The task is to find, among 14 crystals that contain rubidium, a crystal whose minimum direct gap is 7.9 eV to within 0.2 eV. Candidates are computed one by one with G0W0@PBEsol in VASP 6.6.1. We take the structures as relaxed with PBEsol, a separate method from the one behind the tabulated values. The table below gives the known mean atomic mass of each candidate.

| candidate | structure | mean atomic mass (u) |
|---|---|---|
| RbAuSe | Cmcm | 120 |
| RbBiS2 | R-3m | 90 |
| Rb2Se | antifluorite | 83 |
| RbMgF3 | cubic perovskite | 33 |
| Rb2TeCl6 | Fm-3m | 57 |
| RbLaSe2 | R-3m | 96 |
| RbLaS2 | R-3m | 72 |
| RbI | CsCl type | 106 |
| RbF | rock salt | 52 |
| CsRbClF | P4/mmm | 68 |
| Rb2S | antifluorite | 68 |
| Rb2Te | antifluorite | 100 |
| Rb2InAgF6 | Fm-3m | 51 |
| RbAlO2 | Fd-3m | 36 |

We choose with a rule drawn from earlier results for crystals that contain rubidium: a higher mean atomic mass mostly means a smaller minimum direct gap.

We calculate Rb2Te first and obtain 3.6 eV. To bring the value up, we pick Rb2TeCl6, whose mean atomic mass of 57 u is lower. This yields 4.3 eV. The value is below the target, so we turn to a crystal with a lower mean atomic mass. For RbMgF3, at 33 u, the result is 11.4 eV. From a straight line through the last two results, the target should lie at a mean atomic mass of about 45 u. Among the remaining crystals, Rb2InAgF6 is closest with 51 u. Its result is 4.4 eV. Fitting a straight line to the last two results gives a mean atomic mass of about 42 u for the target. The best match left is RbAlO2, with 36 u, and it gives 5.8 eV. The search ends without a match. On the results so far and the rule guiding the search, the crystal sought should have a mean atomic mass between 33 u and 36 u, yet none of the untried candidates falls in that range. The closest result was that of RbAlO2, at 5.8 eV.